The task is to find a crystal with a band gap of 1.32 eV, within 0.10 eV, among 12 films that contain aluminium. Calculations run one by one with PBEsol in VASP. The following table gives the mean nearest-neighbour distance of each candidate. All values come from earlier calculations.

| candidate | crystal structure | film | mean nearest-neighbour distance (Å) |
|---|---|---|---|
| AlGaRu2(110) | P4/mmm | 8.4 Å | 2.559 |
| Sr2AlSnP2(100) | – | 9 Å, Al at the surface | 2.556 |
| AlAgSe2(110) | I-42d | 4.2 Å | 2.398 |
| AlGaO3(11-20) | R-3 | 4.9 Å | 1.835 |
| Al2In2As3P(010) | Cm | 10.3 Å | 2.449 |
| AlBN2(010) | Pmc2_1 | 5.0 Å | 1.635 |
| Al5GaO9(0001) | – | 13 Å, Ga at the surface | 1.833 |
| Al2InP3(11-20) | P3m1 | 5.9 Å | 2.371 |
| Li9Al4(001) | P-1 | 5.1 Å | 2.676 |
| Al3CoNi2(100) | Cmmm | 4.0 Å | 2.449 |
| AlNiCu2(110) | – | 8 Å, Ni at the surface | 2.415 |
| AlAg3(100) | Pmmn | 4.6 Å | 2.760 |

Earlier results for films that contain aluminium show a trend. Those with a larger mean nearest-neighbour distance mostly have a smaller band gap. This guides the choice of the next candidate.

The search starts with Al5GaO9(0001), which gives 4.00 eV. That is too high. Next comes a crystal with a larger mean nearest-neighbour distance: AlGaRu2(110), at 2.559 Å. It gives 0.00 eV. Linear estimate: mean nearest-neighbour distance about 2.319 Å. Closest left: Al2InP3(11-20), at 2.371 Å. Value: 0.53 eV. That is too low. Next comes a crystal with a smaller mean nearest-neighbour distance: AlGaO3(11-20), at 1.835 Å. It gives 2.12 eV. No crystal found. Expected mean nearest-neighbour distance: between 1.835 Å and 2.371 Å, going by the results and the rule used to guide the search. No candidate left to try lies in that interval. Best result was Al2InP3(11-20), with 0.53 eV.